This section determines the strain along [100] under uniaxial stress at which PbGeO3 (Cm) attains a uniaxial stress of 0.21 GPa, within 0.07 GPa, using PET-OMAD-S calculations carried out in UPET. Calculations are available at -2, -1, +1 and +2 % and at no other settings.

Starting at -2 % gives a value of -0.80 GPa. It is known that more stretching needs more tensile stress. Given a value that is too low, the search turns to +1 %, where the result is 0.25 GPa. Since this falls within the tolerance, the search is complete. Exactly 0.21 GPa would, by interpolation, correspond to roughly +0.89 %.